Search among crystals that contain tantalum for a target minimum direct gap

The aim of this search is a minimum direct gap of 1.44 eV within 0.09 eV among 8 crystals that contain tantalum. The minimum direct gap of each candidate was calculated individually with PBEsol in PySCF. All calculations used structures that had previously been relaxed with r2SCAN. The mean atomic mass of each candidate is already known and is listed in the following table.

```
candidate         structure  mean atomic mass (u)
TaRuAs         half-Heusler                118.98
RbTaO3     cubic perovskite                 62.88
LiTaO3     cubic perovskite                 47.18
TaAgO3     cubic perovskite                 67.36
TaRuSb         half-Heusler                134.59
TaIrGe         half-Heusler                148.60
TaRuBi         half-Heusler                163.67
YTaSiGeO8             I-4m2                 41.55
```

To choose among the candidates, I relied on earlier results for crystals that contain tantalum: in these, the minimum direct gap is mostly smaller where the mean atomic mass is higher.

The minimum direct gap of TaRuBi, the first candidate, is 0.84 eV. The value is below the target. Moving to a lower mean atomic mass, I calculated TaRuSb, whose mean atomic mass is 134.59 u, and found 1.81 eV. A linear estimate from the last two points gives a mean atomic mass of about 145.68 u, so I chose TaIrGe, whose mean atomic mass of 148.60 u is the nearest among the remaining candidates. This gives 1.62 eV. The closest value I obtained was 1.62 eV, for TaIrGe. Taken together with the rule used to guide the search, the results so far place the mean atomic mass of the wanted crystal between 148.60 u and 163.67 u. Because none of the remaining untried candidates lies in that window, the search ends here without a match.